There are 8 crystals that contain zirconium. We need one with a minimum direct gap of 2.44 eV within 0.10 eV. Each candidate is run separately with r2SCAN in VASP. Earlier calculations give the formation energy of each candidate:

| candidate | structure | formation energy (eV/atom) |
|---|---|---|
| ZrSO | half-Heusler | -2.096 |
| ZrHfO4 | I4_1/a | -3.827 |
| ZrSe2 | I4_1/amd | -1.437 |
| ZrHfO4 | P2_1 | -3.865 |
| BaSrZr2O6 | Pmm2 | -3.625 |
| ZrTi2O6 | Immm | -3.282 |
| Zr2TiO6 | P-3m1 | -3.510 |
| LiZrTiBiO6 | Cm | -2.678 |

For crystals that contain zirconium, earlier results show a trend: those with a higher formation energy mostly have a smaller minimum direct gap. The search uses this. Start: ZrTi2O6, with a minimum direct gap of 1.93 eV. The value falls short. A crystal with a lower formation energy should help. BaSrZr2O6, at -3.625 eV/atom, gives 4.08 eV. A linear estimate puts the target at about -3.363 eV/atom in formation energy. The nearest candidate left is Zr2TiO6, with -3.510 eV/atom. Result: 2.47 eV. This is the crystal that was looked for. The search ends after three runs.